### SiGe3 (P-4m2): strain along [100] under uniaxial stress for a specified mean nearest-neighbour distance

This search finds the strain along [100] under uniaxial stress for which SiGe3 (P-4m2) reaches a mean nearest-neighbour distance of 2.4110 Å, with a tolerance of 0.0007 Å. Runs use Tersoff in LAMMPS. Runs are possible only at -1.5, -0.75, 0, +0.75 and +1.5 %.

Run 1 is at +1.5 %: 2.4202 Å. The value is too high. Since stretching a crystal usually moves its atoms apart, the next run uses +0.75 %, which gives 2.4180 Å.

From a straight line through the last two points, the target lies near -1.64 %. At -1.5 %, the nearest setting, the result is 2.4064 Å. A straight line through the last two runs reaches the target near -0.61 %. The nearest available setting, -0.75 %, gives 2.4110 Å. With this result inside the tolerance, the search ends. It took four runs.